Selecting one of the sheets that contain platinum by its ionisation energy

Which of 9 sheets that contain platinum has an ionisation energy of 5.4 eV, within 0.1 eV? The ionisation energy is calculated for one candidate at a time, with PBE in VASP 6.6.1. The following table shows the mean nearest-neighbour distance for each candidate, taken from earlier calculations.

| candidate | mean nearest-neighbour distance (Å) |
|---|---|
| ZrHf2PtS8 | 2.49 |
| PtSnS4 | 2.44 |
| PtTe2 | 2.71 |
| Pt3Se2S4 | 2.43 |
| Zr2PtSe2S4 | 2.49 |
| PtPbSe4 | 2.59 |
| PtO2 | 2.05 |
| Pt3Se4S2 | 2.46 |
| PtSn3S8 | 2.49 |

Earlier results for sheets that contain platinum show that those with a larger mean nearest-neighbour distance mostly have a lower ionisation energy. This trend guided the choice of candidates.

PtSn3S8 is calculated first. Its ionisation energy comes out as 6.5 eV. This is too high. A crystal with a larger mean nearest-neighbour distance is next. This is PtTe2, with a mean nearest-neighbour distance of 2.71 Å. It gives 4.8 eV. A straight line through the two latest results points to a mean nearest-neighbour distance near 2.63 Å. PtPbSe4 has a mean nearest-neighbour distance of 2.59 Å, the closest among those left. The result is 5.3 eV. This is the crystal that was looked for. No further crystals were checked.